The question here is which pressure gives MgRuP2 (R3m) a lattice parameter a of 3.7928 Å, within 0.0010 Å. We calculate the lattice parameter a with PET-OMAD-S, using UPET. Only the settings 0, 1, 2, 3 and 4 GPa are open to us for calculations.

We begin with a run at 4 GPa, which gives 3.7733 Å. The current value is too low, and pressure usually shortens the lattice parameters. The next setting is therefore 3 GPa. It returns 3.7814 Å. We fit a straight line to the last two runs and find the target at roughly 1.6 GPa. Running at 2 GPa, the nearest available setting, gives 3.7838 Å. We are moving the right way but have not yet reached the target, so we continue to 1 GPa and obtain 3.7924 Å. This meets the target of 3.7928 Å within the tolerance, and the search finishes after four runs.